**Screening crystals that contain nitrogen for a target density**

Among 10 crystals that contain nitrogen, which one has a density of 8.52 g/cm³, to within 0.30 g/cm³? Candidates are calculated one after the other with MACE-MPA-0 in MACE.

The following table lists the candidates and their known mean atomic mass.

```
candidate     structure  mean atomic mass (u)
CrWMo2N4          P-3m1                  60.5
HfTi2Nb3C3N3         Cm                  52.6
TaCr5N6           P-6m2                  43.7
Hf2TiVN4           P2/m                  64.0
Al2Ga3As2N3         R3m                  45.5
Ca6GaN5        P6_3/mcm                  31.7
HfTi2NbN4          Pmm2                  52.9
Al3P2N             C222                  26.2
AlIn3SbN3           R3m                  66.9
Zr2CrMo5N8         P2/m                  51.6
```

Previous calculations on crystals that contain nitrogen show a tendency for the density to be higher when the mean atomic mass is higher. This tendency informs the choice of the next candidate.

1. Starting with CrWMo2N4, the result obtained is 10.39 g/cm³.
2. As the result is too high, a candidate with a lower mean atomic mass is taken next. For Zr2CrMo5N8 (51.6 u), the calculation gives 8.18 g/cm³.
3. On a linear estimate from the last two results, the target corresponds to a mean atomic mass of about 53.0 u. The candidate nearest to this is HfTi2NbN4, at 52.9 u, and the calculation gives 8.36 g/cm³.

With this result the search is complete after three runs. The crystal matches 8.52 g/cm³ within the tolerance.